This page records a search for the pressure that gives NbBiC2 (P6_3mc) a lattice parameter a of 3.444 Å, within 0.001 Å. All runs were made with PBE+D3(BJ) in VASP. Runs can be performed at the following settings only: 0, 0.5, 1 and 2 GPa.

The search is started at 0 GPa, where 3.461 Å results. It is known that pressure usually shortens the lattice parameters. With the current value too high, the search was therefore moved to 1 GPa, which gave 3.452 Å. A straight line through the last two runs reaches the target at about 1.89 GPa. The nearest available setting, 2 GPa, gives 3.444 Å. The target of 3.444 Å is reached within the tolerance. No further settings were tried.

A complete list of the runs described above is given in the following table, in order of execution.

| pressure (GPa) | a (Å) |
|---|---|
| 0 | 3.461 |
| 1 | 3.452 |
| 2 | 3.444 |